## How the strain along [010] under uniaxial stress is chosen to give YTaNbAlO8 (P2) a wanted volume per atom

Here it is shown how the strain along [010] under uniaxial stress can be found at which the volume per atom of YTaNbAlO8 (P2) equals 11.879 Å³ to within 0.007 Å³. Each run is a calculation with SevenNet-0 in SevenNet 0.13.0. For this question, the settings at which runs can be carried out are -1, 0, +1 and +2 %, and no others.

A value of 11.926 Å³ is found in the first run, which is made at 0 %. So far the result is too high. It is known that stretching a crystal usually gives it more volume. Accordingly, -1 % is tried next, and 11.877 Å³ is obtained. With 11.877 Å³ at -1 %, the target of 11.879 Å³ is met, after two runs in total. If the runs are interpolated, exactly 11.879 Å³ would be reached at about -0.96 %.